### Tuning the density of ZrHf2Te3Se3 (P3m1) by biaxial strain in the (0001) plane

Calculations with PBE+D3(BJ) in VASP 6.6.1 were used to locate the biaxial strain in the (0001) plane at which the density of ZrHf2Te3Se3 (P3m1) came to 7.42 g/cm³, within 0.01 g/cm³. Only the settings -1, -0.5, 0, +0.5 and +1 % were available for the calculations.

The search began at +1 %, which gave 7.32 g/cm³. The value obtained so far was too low. Since stretching a crystal usually lowers its density, the search moved to +0.5 %, which gave 7.38 g/cm³.

A linear estimate based on the last two runs gave about +0.17 %, and the next calculation was made at the nearest setting, 0 %. It gave 7.44 g/cm³. Between 0 % and +0.5 %, two adjacent settings, the result crossed the target of 7.42 g/cm³ without either value falling within the tolerance. The nearest result, 7.44 g/cm³, was obtained with 0 %. By linear interpolation, the target corresponded to about +0.17 %.